In this section I look for the strain along a shortest lattice vector under uniaxial stress that brings the film height of Sb2Te3 (single layer) to 7.420 Å, within 0.004 Å, with calculations done in VASP 6.6.1 at the PBE level. Only the settings -1.6, -0.8, 0, +0.8 and +1.6 % were available for the runs.

The first run, at 0 %, gives 7.410 Å. This is too low, and one run alone does not show which way to go, so a second run was made at +1.6 %, which gives 7.367 Å. The previous step went the wrong way, and so the next run at −1.6 %, on the other side, gives 7.455 Å. With the target between the results for −1.6 % and 0 %, the setting −0.8 %, which lies between these two, was tried next and gives 7.432 Å. Neither −0.8 % nor 0 % meets the tolerance, although the target of 7.420 Å lies between their results and the two settings are neighbours. The closest result is 7.410 Å, from 0 %. Drawing a straight line between both results gives about −0.36 % for the target.